Problem: at which pressure does the volume per atom of ScGe2SbTe5 (P3m1) reach 27.362 Å³, to within 0.200 Å³? This is answered by calculations with rev-vdW-DF2 in Quantum ESPRESSO 7.5. Only 0, 2, 4 and 6 GPa may be used as settings for the runs.

Starting at 0 GPa, the calculation gives 29.152 Å³. At present the value is too high. It is known that pressure lowers the volume per atom, so the search moves to 2 GPa. This gives 27.953 Å³. Not far enough yet. Going on to 6 GPa gives 26.186 Å³. A straight line through the two latest results meets the target near 3.3 GPa, so the next run is at 4 GPa: 27.014 Å³. So no available setting reaches 27.362 Å³ within the tolerance: 2 GPa and 4 GPa are neighbours whose results lie on either side of it. We settle on 4 GPa, the closer of the two, with 27.014 Å³. By linear interpolation the target corresponds to about 3.3 GPa.

The following table sets out each run in turn, in the order in which the calculations were made.

| pressure (GPa) | volume per atom (Å³) |
|---|---|
| 0 | 29.152 |
| 2 | 27.953 |
| 6 | 26.186 |
| 4 | 27.014 |